We determine the pressure at which LaAgSb2 (P4/nmm) has an elastic constant C12 of 63.1 GPa. The tolerance is 1.0 GPa. Calculations use PET-OMAD-S as implemented in UPET 0.3.1. Calculations are available only at 0, 2, 4 and 8 GPa.

The first run, at 0 GPa, gives 58.1 GPa.

At the edge of the available range, the first setting gives a value below the target. The search is thus restricted to one side. Setting 4 GPa is tried next and yields 72.8 GPa.

The last two runs define a straight line. This line meets the target at about 1.4 GPa. We use 2 GPa, the nearest available setting, and obtain 63.0 GPa.

The search is complete after three runs, as this result lies within the tolerance.